Goal of this search: a mean nearest-neighbour distance of 2.8261 Å for CdAg2 (I4/mmm), with a tolerance of 0.0010 Å. The setting varied is biaxial strain in the (001) plane. Calculations use PBEsol in VASP. Only a limited set of settings is available. It consists of -1.5, -0.75, 0, +0.75 and +1.5 %.

The search begins at 0 %, with a result of 2.8378 Å. We know that stretching a crystal usually moves its atoms apart. The current value is too high. This points to -1.5 % as the next setting. The result is 2.8254 Å. The search ends at -1.5 %. Its value of 2.8254 Å lies within the tolerance. Total: two runs.